# A search for a wanted minimum direct gap among crystals of two elements

The task is to find, among 15 crystals of two elements, a crystal with a minimum direct gap of 4.780 eV. The tolerance is 0.200 eV. The calculations use SCAN+rVV10 in VASP 6.6.1, one candidate at a time. We already have the volume per atom of each candidate from earlier calculations. The values are as follows.

```
candidate	volume per atom (Å³)
BaO (P6_3/mmc)	24.5
Ta2O5 (Cmmm)	13.7
Te2C (Pbcn)	33.9
CdSe (zinc blende)	28.4
CdTe (wurtzite)	34.4
GeSe (P3m1)	26.4
WS2 (R3m)	18.0
MgTe (P4_2/mnm)	34.7
BeSe (P-3m1)	18.5
AlN (rock salt)	8.1
PtO2 (CdI2 type)	11.3
CaO (rock salt)	13.8
MgO (CsCl type)	8.9
Bi2Te3 (R-3m)	34.2
ZnS (P6_3mc)	19.2
```

Earlier results for crystals of two elements help here. In them, volume per atom and minimum direct gap mostly move in opposite directions. The choice of candidate follows from this.

1. GeSe is the first candidate. It gives a minimum direct gap of 1.103 eV.
2. The value is too low. We therefore choose a crystal with a smaller volume per atom. That crystal is AlN, with 8.1 Å³. It gives 6.633 eV.
3. Drawing a straight line through the two latest results gives a volume per atom of about 14.2 Å³. The nearest candidate left is CaO, with a volume per atom of 13.8 Å³. Its result is 4.510 eV.
4. A linear estimate from the last two results points to a volume per atom of about 13.1 Å³. The closest remaining candidate is Ta2O5, with 13.7 Å³. Its result is 3.275 eV.
5. The result for Ta2O5 moved away from the target. This goes against the rule of thumb. So the volume per atom is not all that counts. The search goes on. Since the result is too low, the next candidate has a smaller volume per atom. It is MgO, whose volume per atom is 8.9 Å³. The calculation gives 4.584 eV.

This crystal meets the target within the tolerance. No further candidates are needed.